# A screen of crystals that contain lead for a chosen shear modulus

Among 11 crystals that contain lead, we look for a shear modulus of 6.23 GPa, allowing a tolerance of 0.70 GPa. The shear modulus is computed with PET-OMAD-S in UPET, one candidate at a time. Values of the volume per atom are already available for all candidates from earlier calculations and are summarized in the following table.

| candidate | volume per atom (Å³) |
|---|---|
| MgSn2PbTe4 (Imma) | 30.5 |
| Li4AlAu2Pb (R3m) | 16.3 |
| HfPbO3 (cubic perovskite) | 13.9 |
| BaPbF4 (P4/mmm) | 18.2 |
| SiPb9 (R3m) | 39.0 |
| CsPbI2Cl (P4/mmm) | 44.0 |
| SiPb2C (P-4m2) | 23.6 |
| Cs2SnPbBrCl5 (P4/mmm) | 35.2 |
| Si3Ge6Sn2Pb (Cm) | 25.0 |
| Pb7SeS6 (C2/m) | 26.1 |
| ZnCu2PbS4 (Pmn2_1) | 20.1 |

Among crystals that contain lead, a larger volume per atom has mostly gone together with a lower shear modulus in earlier results, and the choice of candidates is guided by this. Starting with ZnCu2PbS4, we obtain a shear modulus of 22.27 GPa. With the result above the target, we continue with Pb7SeS6, whose volume per atom is larger at 26.1 Å³. It gives 24.89 GPa. The result for Pb7SeS6 moved away from the target, against the rule of thumb, so the volume per atom is not all that counts. The search continues. Since the result is too high, the next candidate should have a larger volume per atom. We choose Cs2SnPbBrCl5, with 35.2 Å³, and obtain 10.05 GPa. A linear estimate from the last two results places the target near a volume per atom of 37.5 Å³. The closest remaining candidate is SiPb9 (39.0 Å³), which yields 9.61 GPa. The value exceeds the target, so we turn to a larger volume per atom and calculate CsPbI2Cl (44.0 Å³), which yields 6.60 GPa. This crystal matches the target of 6.23 GPa within the tolerance and is the one that was looked for.